Finding the thickness of a film with (100) faces that gives SiO2 (rutile) a desired electron affinity

The question here is at which thickness of a film with (100) faces the electron affinity of SiO2 (rutile) reaches 4.053 eV, within 0.010 eV. Calculations with PBEsol in Quantum ESPRESSO 7.5 are used to answer it. Calculations are available only at the following settings: 4.2, 6.3, 8.4 and 10.5 Å.

The search opens with a run at 4.2 Å, which gives 4.174 eV. Starting at the limit of the range, the first run gave too high a value. The remaining settings all lie on one side of it. Of these, 8.4 Å comes next. Its run gives 3.950 eV. With the target enclosed by the results at 4.2 Å and 8.4 Å, we choose 6.3 Å between them and obtain 4.053 eV. Since this agrees with 4.053 eV within the tolerance, the search is complete after three runs.